Our task is to find a crystal. It should have a band gap of 1.946 eV, within 0.100 eV. The candidates are 11 crystals of three elements, and we calculate them one by one with WC in Quantum ESPRESSO. The crystal structures were relaxed before these calculations. This was done with another method, PBEsol.

Before starting, look at the mean atomic mass. The table gives it for all candidates.

| candidate | mean atomic mass (u) |
|---|---|
| Ti6AgIr (Pm-3) | 73.4 |
| GeSnO4 (I-4m2) | 42.6 |
| Nb2AsP (Imm2) | 72.9 |
| YAlGe (Cmcm) | 62.8 |
| ZnHgS2 (P-4m2) | 82.5 |
| LiInO2 (I4_1/amd) | 38.4 |
| TaNbN (Cm) | 96.0 |
| Mg2SeS (P-4m2) | 39.9 |
| LiNbO3 (R-3) | 29.6 |
| Mg3ZnSe4 (Cmmm) | 56.8 |
| Zn3HgS4 (P-43m) | 65.6 |

For crystals of three elements, a higher mean atomic mass mostly goes with a smaller band gap. Earlier results show this. It helps us pick the next candidate.

The first candidate is ZnHgS2. Its band gap comes out as 0.398 eV.

The value lies below the target. The next candidate should have a lower mean atomic mass. Mg3ZnSe4 has 56.8 u, and it gives 0.363 eV.

The result for Mg3ZnSe4 moved away from the target. This goes against the rule of thumb. So the mean atomic mass is not all that counts. We continue the search. To raise the result, the next crystal has a lower mean atomic mass: LiNbO3, at 29.6 u. Its calculation gives 3.969 eV.

A straight line through the last two results puts the target at a mean atomic mass of about 44.9 u. Of the remaining candidates, GeSnO4 comes nearest (42.6 u), and it gives 1.194 eV.

A linear estimate from the last two results places the target near a mean atomic mass of 39.1 u. The closest remaining candidate is LiInO2, at 38.4 u, giving 1.907 eV.

This crystal is the one we wanted. The search ends after five runs.